**Matching a wanted Fermi velocity within a set of crystals that contain palladium**

This brief records a search among 8 crystals that contain palladium for a Fermi velocity of 4.69 ×10⁵ m/s (tolerance 0.20 ×10⁵ m/s). Each candidate is calculated in turn with GPAW at the PW91 level. Earlier calculations provide the volume per atom for every candidate, as given in the following table.

| candidate | structure | volume per atom (Å³) |
|---|---|---|
| InAuPdSb | P3m1 | 22.03 |
| Al2Pd | antifluorite | 17.51 |
| PdTe2 | CdI2 type | 25.12 |
| PdPtSi | half-Heusler | 15.78 |
| FeNiPdPt | Pmmm | 13.70 |
| TiPd | CsCl type | 15.99 |
| NiPdPtRu | Pmmm | 13.98 |
| PdRu | P4/mmm | 14.50 |

For crystals that contain palladium, previous results indicate that the Fermi velocity is mostly higher where the volume per atom is larger. The choice of candidates is guided accordingly. The first result, for NiPdPtRu, is 2.86 ×10⁵ m/s. The last value being too low, Al2Pd follows, with a larger volume per atom of 17.51 Å³. It returns 10.50 ×10⁵ m/s. A linear estimate places the target at a volume per atom of about 14.83 Å³. The closest remaining choice, PdRu with 14.50 Å³, returns 3.90 ×10⁵ m/s. Drawing a straight line through the last two points gives a volume per atom of approximately 14.86 Å³. Among the candidates not yet calculated, PdPtSi (15.78 Å³) is nearest, and it gives 6.17 ×10⁵ m/s. For the target of 4.69 ×10⁵ m/s, the volume per atom should lie between 14.50 Å³ and 15.78 Å³, according to the results obtained and the rule applied throughout the search. No untried candidate falls within that window, and the search therefore ends here without a result. The closest value, 3.90 ×10⁵ m/s, was found for PdRu.